# Target mean nearest-neighbour distance for MnFeNi3Pd3 (P-4m2): search over biaxial strain in the (001) plane

At which biaxial strain in the (001) plane does the mean nearest-neighbour distance of MnFeNi3Pd3 (P-4m2) reach 2.547 Å, within 0.001 Å? Calculations with PBEsol in VASP answer this. Only the settings -1, -0.5, 0, +0.5 and +1 % are available for runs.

At +1 %, the first calculation gives 2.552 Å.

With the value too high, the search moves toward 0 % because stretching a crystal usually moves its atoms apart. That run gives 2.547 Å.

This meets the target 2.547 Å within the tolerance. The search ends here, after two runs.